### Finding the biaxial strain in the (0001) plane that gives W3MoSe8 (P-6m2) the wanted mean nearest-neighbour distance

I wanted to find the biaxial strain in the (0001) plane at which W3MoSe8 (P-6m2) had a mean nearest-neighbour distance of 2.519 Å, to within 0.001 Å, and ran GFN1-xTB calculations in tblite to find it. The calculations could only be run at -3, -2, -1 and 0 %.

The first run, at −1 %, gave 2.525 Å. With the result too high, I used the fact that stretching a crystal usually moves its atoms apart to pick the side of the next step. −2 % gave 2.519 Å. That was within the tolerance of the target, so the search stopped there.